A wanted lattice parameter a among crystals of the CsCl type

The question is which of 11 crystals of the CsCl type comes within 0.0100 Å of a lattice parameter a of 3.1264 Å. Calculations with PBEsol+D3(BJ)+ATM in GPAW check one candidate at a time.

The mean atomic mass of every candidate is already known:

```
candidate,mean atomic mass (u)
RbAu,141.2
TiCo,53.4
AlIr,109.6
TaRu,141.0
TiAl,37.4
AlAu,112.0
TiPd,77.1
TiRh,75.4
AlRu,64.0
RuSi,64.6
AlRh,64.9
```

Earlier results on crystals of the CsCl type guide the selection. Where the mean atomic mass is higher, the lattice parameter a is mostly larger as well.

1. We start with TiRh. Its lattice parameter a comes out as 3.0512 Å.
2. The value is too low. Next comes TiPd, with a higher mean atomic mass of 77.1 u, and it gives 3.1050 Å.
3. The result falls short of the target. We move to a higher mean atomic mass and pick AlIr (109.6 u), which gives 2.9702 Å.
4. The rule of thumb fails for AlIr, whose result lies further from the target. Other factors than the mean atomic mass matter too. Since the value is too low, we choose TaRu, whose mean atomic mass is higher at 141.0 u. Its result is 3.1213 Å.

This is the crystal sought. The search takes four runs in all.